This section looks for an ionisation energy of 4.604 eV, to within 0.100 eV, among 15 films with (11-20) faces. The ionisation energy of each candidate is computed separately with PBE in VASP. Values of the band gap for all candidates were available from earlier calculations and are collected below.

| candidate | crystal structure | film | band gap (eV) |
|---|---|---|---|
| CaZn2Sb2(11-20) | P-3m1 | 6.7 Å | 0.53 |
| GaCuTe2(11-20) | R-3m | 4.0 Å | 1.30 |
| GeSnSe2(11-20) | R3m | 6.2 Å | 0.59 |
| Mg4Te3Se(11-20) | P3m1 | 6.8 Å | 2.57 |
| SrCaCu2Sb2(11-20) | P-3m1 | 9.0 Å | 0.39 |
| Al3As2P(11-20) | P3m1 | 6.0 Å | 0.35 |
| GaIn2SbP2(11-20) | P3m1 | 4.3 Å | 1.57 |
| Ca2NCl(11-20) | P-3m1 | 5.4 Å | 0.45 |
| SrSb2O6(11-20) | P-31m | 8.1 Å | 1.85 |
| ScGaO3(11-20) | R-3 | 10.4 Å | 3.06 |
| Ga3AsP2(11-20) | P3m1 | 7.9 Å | 1.20 |
| CaAl2Si2(11-20) | P-3m1 | 4.2 Å | 0.74 |
| Al4InSb5(11-20) | R3m | 8.9 Å | 0.80 |
| MnCdTe2(11-20) | R3m | 9.2 Å | 0.47 |
| MgHgTeSe(11-20) | R3m | 6.7 Å | 1.38 |

Earlier results for films with (11-20) faces show that those with a larger band gap mostly have a higher ionisation energy. This trend guides the choice of candidates. Starting with Mg4Te3Se(11-20), the result is 5.778 eV. This lies above the target. With its smaller band gap of 1.57 eV, GaIn2SbP2(11-20) is calculated next and gives 5.241 eV. Joining the last two results by a straight line gives about 0.38 eV as the band gap for the target. SrCaCu2Sb2(11-20), with 0.39 eV, is nearest among those left and gives 3.362 eV. A linear estimate from the last two results places the target near a band gap of 1.17 eV. The closest remaining candidate is Ga3AsP2(11-20), at 1.20 eV, with 5.215 eV. From a straight line through the two latest results, the target corresponds to a band gap of roughly 0.93 eV. Among the remaining crystals, Al4InSb5(11-20) (0.80 eV) is closest. Its result is 4.801 eV. A straight line through the last two results puts the target at a band gap of about 0.61 eV. Of the remaining candidates, GeSnSe2(11-20) comes nearest (0.59 eV) and gives 4.672 eV. This result lies within the tolerance, so this crystal is the one looked for.